Target: a minimum direct gap of 1.515 eV, give or take 0.040 eV. Candidates: 15 crystals of four elements. Method: rev-vdW-DF2 in VASP, one crystal per run.

Earlier calculations give the volume per atom for each candidate, as follows.

| candidate | volume per atom (Å³) |
|---|---|
| Ga8Te2Se3S3 (Cm) | 25.3 |
| HfPbSO2 (P4/mmm) | 17.4 |
| Mg4SnTeSe4 (R3m) | 23.0 |
| YInGe2Te5 (P3m1) | 30.1 |
| ScGe2SbS5 (P3m1) | 21.4 |
| HfPtSe3S (Pm) | 22.2 |
| Sn2Pb2Te3Se (Pm) | 32.2 |
| Mo2TeSe2S (P3m1) | 20.8 |
| HfSn2Se4S2 (P3m1) | 24.7 |
| AlB5P2N4 (P3m1) | 11.6 |
| BaP2H4O4 (Ccce) | 13.3 |
| TaSn2SbO6 (Pmm2) | 15.9 |
| CuBiSeCl2 (Cmcm) | 23.1 |
| ScGeSbS4 (R3m) | 22.2 |
| ZrPtSe2S2 (Pm) | 21.8 |

Earlier results on crystals of four elements link the two properties. Where the volume per atom is larger, the minimum direct gap is mostly smaller, and this guides which candidate to try.

Starting with HfPtSe3S, we get a minimum direct gap of 0.660 eV.

Too low. So next a crystal with a smaller volume per atom: HfPbSO2, whose volume per atom is 17.4 Å³. It gives 1.520 eV.

That matches the target of 1.515 eV, so this crystal is the one, found after two runs.